For Mg3Zn2CdO6 (P3m1), the biaxial strain in the (0001) plane is sought at which the volume per atom comes to 12.865 Å³, with a tolerance of 0.030 Å³. Each run is a PBE calculation in VASP. Calculations are available only at -2, -1, 0, +1 and +2 %.

At 0 %, the starting point, the value is 13.001 Å³.

So far the value is too high. It is known that stretching a crystal usually gives it more volume. The next run accordingly used −1 % and obtained 12.863 Å³.

The result is close enough to 12.865 Å³ to lie within the tolerance, so the search stops here.

An interpolation between the calculated points puts exactly 12.865 Å³ at about −0.99 %.